Effect of biaxial strain in the (001) plane on the minimum direct gap of RbCaInP2 (P-4m2)

This section determines, by PBEsol+D3(BJ) calculations in GPAW, the biaxial strain in the (001) plane for which the minimum direct gap of RbCaInP2 (P-4m2) is 1.02 eV, within 0.01 eV. Calculations can be carried out only at the following settings: -2.4, -1.2, 0, +1.2 and +2.4 %.

Starting at -2.4 %, the calculation gives 1.22 eV. At the limit of the range the value obtained was higher than required. The search therefore moves inward to 0 %, for which the calculation gives 1.09 eV. A linear estimate from the last two runs places the target near +1.3 %. The closest available setting is +1.2 %, which gives 1.01 eV. With 1.01 eV at +1.2 %, the target is met after three runs.